Setting the mean nearest-neighbour distance of HfSeS (P-3m1) by means of the biaxial strain in the (0001) plane

To find the biaxial strain in the (0001) plane that gives HfSeS (P-3m1) a mean nearest-neighbour distance of 2.5712 Å within 0.0020 Å, I ran a series of PET-OMat-S+D3(BJ) calculations with UPET. Only a fixed set of settings could be run, namely -4.5, -3, -1.5 and 0 %.

A first run at 0 % resulted in 2.6020 Å.

It is known that stretching a crystal usually moves its atoms apart. Because the current value was too high, this pointed to −1.5 % as the next setting, and the run there gave 2.5917 Å.

According to a linear estimate, the target lies at about −4.5 %. The run at −4.5 %, as close to this as the settings allow, gave 2.5716 Å.

This falls within the tolerance, and the search was complete.

The table below collects each of these runs in chronological order.

\begin{tabular}{lr}
\hline
strain (\%) & mean nearest-neighbour distance (Å) \\
\hline
0 & 2.6020 \\
-1.5 & 2.5917 \\
-4.5 & 2.5716 \\
\hline
\end{tabular}